The minimum direct gap of films with (001) faces that contain oxygen and the search for a specified value

Which of 10 films with (001) faces that contain oxygen has a minimum direct gap of 1.596 eV, to within 0.100 eV? To answer this, candidates are calculated one after another with r2SCAN+rVV10 in the unnamed plane-wave code.

Earlier calculations provide the mean nearest-neighbour distance for every candidate, as given in the following table.

| candidate | crystal structure | film | mean nearest-neighbour distance (Å) |
|---|---|---|---|
| MgO(001) | rock salt | 12.6 Å | 2.09 |
| ZnGeO3(001) | Pnma | 10.0 Å | 1.90 |
| TiO2(001) | I4_1/amd | 21.5 Å | 1.93 |
| TaInO4(001) | P2/c | 5.2 Å | 1.90 |
| BaMoO4(001) | I4_1/a | 12.6 Å | 1.93 |
| MoPbO4(001) | I4_1/a | 9.2 Å | 1.90 |
| CdO(001) | rock salt | 14.1 Å | 2.34 |
| ZnMoO4(001) | P2/c | 4.9 Å | 1.79 |
| BeO(001) | P4_2/mnm | 12.1 Å | 1.59 |
| ZrSiO4(001) | I4_1/a | 10.5 Å | 1.73 |

In earlier results for films with (001) faces that contain oxygen, the crystals with a larger mean nearest-neighbour distance mostly have a smaller minimum direct gap. The search makes use of this. MoPbO4(001) is calculated first. Its minimum direct gap is 2.917 eV. This is too high, so a crystal with a larger mean nearest-neighbour distance is taken next. The choice is TiO2(001), with a mean nearest-neighbour distance of 1.93 Å, and it gives 2.111 eV. The value is above the target. A larger mean nearest-neighbour distance is therefore sought, and MgO(001) (2.09 Å) is calculated next, giving 4.239 eV. Contrary to expectation, the result for MgO(001) moves away from the target. Since the mean nearest-neighbour distance does not account for everything, the search is continued. Since the result is too high, the search moves to a larger mean nearest-neighbour distance. The candidate CdO(001), whose mean nearest-neighbour distance is 2.34 Å, gives 1.652 eV. The search among the crystals is therefore complete, with this crystal meeting the target of 1.596 eV.